Which of 16 crystals of four elements has an elastic constant C44 of 75 GPa, within 4 GPa? We calculate the elastic constant C44 for one candidate at a time, using PBE in VASP 6.6.1. The table below lists the mean nearest-neighbour distance of each candidate. These values come from earlier calculations.

```
candidate    structure  mean nearest-neighbour distance (Å)
Lu2AlGaO6           R3                                 1.98
Al2Ga3InN6       P-4m2                                 1.96
Cs2AgSbBr6       Fm-3m                                 3.07
Al4Sb2AsP          R3m                                 2.52
Na2TaNbO6       P4/mmm                                 2.15
LaZnPO          P4/nmm                                 2.44
TiNbAl5Co       P4/mmm                                 2.68
ZrTiPd2Sn2       P-4m2                                 2.72
LiLaSn2O6        Fm-3m                                 2.20
AlGa2SbP2         P3m1                                 2.43
Hg4TeSeS2         P3m1                                 2.66
ZnGaInTe4          I-4                                 2.71
SrCaNCl            R3m                                 2.65
Mg2Cd2Te3Se        R3m                                 2.75
Al3NiRhIr         P4mm                                 2.56
MgHgTeSe          P3m1                                 2.72
```

For crystals of four elements, earlier results show that the mean nearest-neighbour distance and the elastic constant C44 mostly move in opposite ways. So a larger mean nearest-neighbour distance points to a lower elastic constant C44. I chose candidates with this in mind.

The first candidate is Al4Sb2AsP. Its elastic constant C44 comes out as 30 GPa. That value is too low. We move to a smaller mean nearest-neighbour distance and take Na2TaNbO6, whose mean nearest-neighbour distance is 2.15 Å. The result is 77 GPa. The value is close enough to 75 GPa. This crystal is the answer.